Using PET-MAD-S 1.6 in UPET, I compute the minimum optical phonon frequency of one candidate after another among 11 crystals that contain palladium until one is at 103 cm⁻¹ to within 3 cm⁻¹.

From earlier calculations I already have the volume per atom of each candidate:

```
candidate    structure  volume per atom (Å³)
InPd5Sn            R3m                 17.51
Pd8PI              P-4                 16.36
PdPt3Si2Ge2         Pm                 15.73
AlAg2Pd          F-43m                 15.94
NbPdGe          P4/nmm                 16.65
Pd2Pb3           P-3m1                 24.02
CuAuPd2Sn2       P-3m1                 17.20
V3Pd2           I4/mmm                 13.91
PdPtSi2         P2_1/m                 14.96
PdSnBr6            R-3                 28.50
PdSnH6             R-3                 11.44
```

Among crystals that contain palladium, a larger volume per atom has mostly gone with a lower minimum optical phonon frequency in earlier results, so I let that guide the choice.

The first candidate is InPd5Sn, and its minimum optical phonon frequency comes out as 40 cm⁻¹. The result is below the target, so I picked V3Pd2, with a smaller volume per atom of 13.91 Å³. Result: 105 cm⁻¹. Good enough: this crystal meets the target, and it took two runs.